In this example we wanted to know at which pressure the mean nearest-neighbour distance of Ru (hcp) reached 2.602 Å, within 0.002 Å. We answered this with PET-OMAD-S calculations in UPET. We restricted ourselves to 0, 4, 8, 12 and 16 GPa, because no calculations could be carried out at any other setting.

We started at 0 GPa and got 2.630 Å. We were too high at this stage. Since pressure usually brings the atoms closer together, we moved to 8 GPa, on the side that should correct this. That run gave 2.611 Å. A straight line through the last two runs reached the target at about 11.8 GPa. The nearest setting available was 12 GPa, which gave 2.602 Å. This was within the tolerance, so the search stopped here.